## Which of the crystals of four elements has the target volume per atom?

Using PBEsol in VASP 6.6.1, we go through 10 crystals of four elements one by one, looking for a volume per atom of 16.624 Å³ within 0.700 Å³. The following table gives the known mean atomic mass of each candidate.

| candidate | mean atomic mass (u) |
|---|---|
| SrCaMo2O6 (P4/mmm) | 41.56 |
| Ta2WMoSi8 (Cmm2) | 72.20 |
| KLaIrO4 (I4mm) | 62.03 |
| LaLuBiSb (R3m) | 161.16 |
| ZrTi2NbSi4 (Pmm2) | 49.03 |
| VAuGeC (R3m) | 83.14 |
| Al2GaInSb4 (Pm) | 90.69 |
| HfAl2MoO8 (Cm) | 38.03 |
| BaSn2PbO6 (Pmm2) | 67.79 |
| NaSc2HgTe4 (P4/mmm) | 102.99 |

Past results for crystals of four elements point the way: a higher mean atomic mass has mostly come with a larger volume per atom, and the choice follows from that.

The search begins with KLaIrO4. Its volume per atom is 13.630 Å³. Too low a value calls for a higher mean atomic mass. The candidate Ta2WMoSi8, with 72.20 u, is calculated next and gives 13.870 Å³. Below the target. Al2GaInSb4 has a higher mean atomic mass, 90.69 u, and gives 30.386 Å³. The result is too high, so the next mean atomic mass should be lower. VAuGeC has 83.14 u. It gives 16.457 Å³. This crystal meets the requirement, which finishes the search after four runs.